To find which of 9 crystals of two elements came to an effective electron mass of 0.442 mₑ, within 0.020 mₑ, candidates were calculated singly in VASP 6.6.1 with optB88-vdW. The minimum direct gap of each candidate, known from earlier calculations, was as follows.

| candidate | structure | minimum direct gap (eV) |
|---|---|---|
| CaS | rock salt | 3.16 |
| HfSe2 | CdI2 type | 1.42 |
| ZnS | zinc blende | 1.97 |
| ZrO2 | P4_2/nmc | 4.12 |
| Na2O | antifluorite | 2.10 |
| GaN | wurtzite | 1.76 |
| CaSe | rock salt | 2.98 |
| TiO2 | I4_1/amd | 2.39 |
| Si3Ge2 | R-3m | 0.88 |

In earlier results for crystals of two elements, those with a larger minimum direct gap tended to have a larger effective electron mass. Candidates were chosen with this in mind.

First, GaN was taken, giving an effective electron mass of 0.161 mₑ.

The result was too low, so a crystal with a larger minimum direct gap was taken next: CaS, whose minimum direct gap is 3.16 eV. It gave 0.430 mₑ.

The search ended here, since this was the crystal that had been sought.